I looked for the biaxial strain in the (11-20) plane at which the density of GaSe (NiAs type) comes to 5.76 g/cm³, within 0.01 g/cm³, using PBE in GPAW. The available settings for runs are 0, +1, +2 and +3 %, and no others.

I started at +1 %, which gives 5.69 g/cm³. The value so far is too low. Since stretching a crystal usually lowers its density, the next run was 0 %, which gave 5.76 g/cm³. The result is within the tolerance. The search is finished after two runs.